# Selecting among crystals of space group Pm that contain selenium by their formation energy

The aim is to find, among 14 crystals of space group Pm that contain selenium, a crystal whose formation energy is −0.172 eV/atom to within 0.040 eV/atom. Candidates were calculated one after another using PET-OMat-S+D3(BJ) in UPET. The table below gives, for each candidate, the volume per atom obtained in earlier calculations.

```
candidate     volume per atom (Å³)
ZrSn3Se5S3                    24.4
Bi2Sb2Te3Se3                  30.2
BiSb3Te4Se2                   30.6
GaIn3Se3S                     27.3
Hf2TeSeS2                     24.3
WMoTe2Se2                     22.5
Mg3HgSeS3                     23.9
Zn3HgSeS3                     21.7
SiSnSe2S2                     22.3
Zn3HgSe4                      24.3
ScSb3Te4Se2                   29.1
Bi4Se5S                       27.9
Mo2TeSe2S                     20.3
BiSb3Te3Se3                   29.5
```

Within crystals of space group Pm that contain selenium, the volume per atom and the formation energy have mostly risen together in earlier results, those with a larger volume per atom having a higher formation energy. The next candidate is chosen accordingly.

The search begins with Mo2TeSe2S, which gives −0.648 eV/atom.

As the result falls short of the target, the search moves to a larger volume per atom. The next candidate, ZrSn3Se5S3 (24.4 Å³), yields −0.670 eV/atom.

Against the rule of thumb, ZrSn3Se5S3 takes the result further from the target. This indicates that the volume per atom does not account for everything, and the search is continued. As the result falls short of the target, the search moves to a larger volume per atom. The next candidate, BiSb3Te3Se3 (29.5 Å³), yields −0.215 eV/atom.

Linear estimate from the last two results: a volume per atom of about 30.0 Å³. The closest remaining candidate is Bi2Sb2Te3Se3, at 30.2 Å³. It gives −0.231 eV/atom.

Contrary to the rule of thumb, the result for Bi2Sb2Te3Se3 moved away from the target, so the volume per atom is evidently not the only factor. The search continues. To raise the result, a candidate with a larger volume per atom is needed. BiSb3Te4Se2, at 30.6 Å³, gives −0.192 eV/atom.

This is the crystal that was looked for, and the search concludes after five runs.